For Ge (diamond), the share of Ge replaced by Si is to be found at which the mean nearest-neighbour distance comes to 2.38 Å, with a tolerance of 0.01 Å. The runs are done with Tersoff in LAMMPS. Runs can be performed at the following settings only: 0, 37.5, 62.5, 87.5 and 100 %.

A first run at 0 % gives 2.45 Å. Too high a value was returned by the first run, made at an extreme setting. This left settings on a single side, of which 37.5 % was taken next. It gave 2.41 Å.

The last two runs are joined by a straight line, which meets the target at about 66 %. The nearest setting, 62.5 %, gives 2.38 Å. This result is accepted, as it falls within the tolerance of the target. The search required three runs.